We look among 12 crystals of two elements for one with a density of 3.755 g/cm³, within 0.200 g/cm³. The density is calculated with vdW-DF-C09 in SIESTA, one candidate after another. The table below gives the mean atomic mass of each candidate, which is known beforehand.

| candidate | structure | mean atomic mass (u) |
|---|---|---|
| Ni2Cu5 | C2/m | 62.16 |
| Nb3In | Pm-3n | 98.38 |
| IrO2 | rutile | 74.74 |
| TlSe | I4/mcm | 141.68 |
| PdP2 | I4/mmm | 56.12 |
| AlN | wurtzite | 20.49 |
| GaSe | rock salt | 74.35 |
| AlRh | CsCl type | 64.95 |
| SnO2 | I4_1/amd | 50.24 |
| Mo3N2 | R3m | 63.17 |
| TiSi | rock salt | 37.98 |
| InP | wurtzite | 72.90 |

Among crystals of two elements, a higher mean atomic mass mostly goes with a higher density, as earlier results show. This tells us which candidates to try first.

The search opens with Ni2Cu5, which gives 9.389 g/cm³.

To bring the value down, the next candidate is AlN, with a lower mean atomic mass, namely 20.49 u. Its result is 3.209 g/cm³.

Drawing a straight line through the last two results, we expect the target near a mean atomic mass of 24.17 u. The closest remaining candidate is TiSi (37.98 u), which yields 3.893 g/cm³.

This time the target is met. TiSi gives 3.893 g/cm³, found after three runs.